The strain along [100] under uniaxial stress at which Si3GeC2 (Cmc2_1) reaches the target band gap

The task is to determine the strain along [100] under uniaxial stress that brings the band gap of Si3GeC2 (Cmc2_1) to 0.891 eV ± 0.010 eV, by calculations with PBEsol in VASP. Only the settings -0.5, 0, +0.5 and +1 % can be computed.

At −0.5 %, the starting point, the result is 1.080 eV.

A value too high at the extreme setting leaves settings on one side only. Of these, 0 % comes next. Its result is 1.032 eV.

The value moved toward the target without reaching it, so the search continues to +1 %. There the result is 0.885 eV.

This meets the tolerance. The search is complete.

The table gives every run in order of execution.

| strain (%) | band gap (eV) |
|---|---|
| −0.5 | 1.080 |
| 0 | 1.032 |
| 1 | 0.885 |